**Matching a target volume per atom within a set of crystals that contain hafnium**

Which of 12 crystals that contain hafnium has a volume per atom of 10.89 Å³, within 0.50 Å³? To answer this, we run optB88-vdW calculations in SIESTA, one candidate at a time. Each candidate comes with a known mean atomic mass, listed in the table below.

| candidate | structure | mean atomic mass (u) |
|---|---|---|
| HfO2 | I4_1/amd | 70 |
| Zr2Hf2AsC3 | R-3m | 81 |
| ZrHfSeS3 | P3m1 | 74 |
| ZrHfGe2O8 | I-4 | 45 |
| HfCd2 | P6_3/mmc | 134 |
| HfSnSe4 | P2/m | 102 |
| HfTiV2N4 | P2/m | 48 |
| Zr3HfAlN3 | P-6m2 | 65 |
| HfMoSi4 | Cmme | 64 |
| Sr2HfTiO6 | P4/mmm | 50 |
| HfTi3Si8 | Amm2 | 46 |
| Hf2TiNbS8 | Cmm2 | 63 |

To choose the next candidate, I rely on earlier results for crystals that contain hafnium: those with a higher mean atomic mass mostly have a larger volume per atom.

We start with Sr2HfTiO6, whose volume per atom comes out at 13.18 Å³. To bring the result down, we look for a crystal with a lower mean atomic mass. ZrHfGe2O8, at 45 u, gives 10.71 Å³. The search stops here, after two runs, because this crystal meets the target closely enough.